Finding the thickness of a film with (111) faces at which Ni (fcc) reaches a target mean nearest-neighbour distance

The question here is at which thickness of a film with (111) faces the mean nearest-neighbour distance of Ni (fcc) reaches 2.4895 Å, within 0.0002 Å. Calculations with MACE-MPA-0 in MACE are used to answer it. Only the settings 6.1, 8.1, 10.2 and 12.2 Å were available for the runs.

With 6.1 Å as the first setting, the result is 2.4611 Å. Because the opening run already used the outermost setting and came out too low, the search could move in one direction only. The next run used 8.1 Å, with the result 2.4819 Å. Still short of the target after a step in the right direction, the search goes on to 12.2 Å. The result is 2.4900 Å. Since the results at 8.1 Å and 12.2 Å bracket the target, 10.2 Å is tried next and gives 2.4895 Å. This is within the tolerance, so the search ends here.